# Selecting among crystals that contain molybdenum by Fermi velocity

Here the aim is to find, among 10 crystals that contain molybdenum, one with a Fermi velocity of 6.93 ×10⁵ m/s, within 0.20 ×10⁵ m/s. The calculations use PBE+D3(BJ) in VASP and cover one candidate at a time. For each candidate, the volume per atom is already known from earlier calculations. The following table gives these values.

| candidate | volume per atom (Å³) |
|---|---|
| ZrMoPCl (Pmm2) | 16.942 |
| MoCl (R-3m) | 17.013 |
| ZrMoPI (Pmm2) | 20.416 |
| MoAsI (R3m) | 21.246 |
| MoN (WC type) | 9.977 |
| ZrMoPBr (Pmm2) | 18.487 |
| MoN (NiAs type) | 9.858 |
| Mo2N (R-3m) | 11.808 |
| MoSe2 (CdI2 type) | 19.529 |
| MoN (zinc blende) | 12.308 |

Earlier results for crystals that contain molybdenum show that those with a larger volume per atom mostly have a lower Fermi velocity. This guides the choice.

First, MoAsI is calculated. The result is 3.52 ×10⁵ m/s. Since this is too low, Mo2N is chosen next. Its volume per atom, 11.808 Å³, is smaller. It gives 4.09 ×10⁵ m/s. The result is too low. The next candidate is MoN (NiAs type), with a smaller volume per atom of 9.858 Å³. It gives 6.91 ×10⁵ m/s. This crystal fits. Three runs were made in all.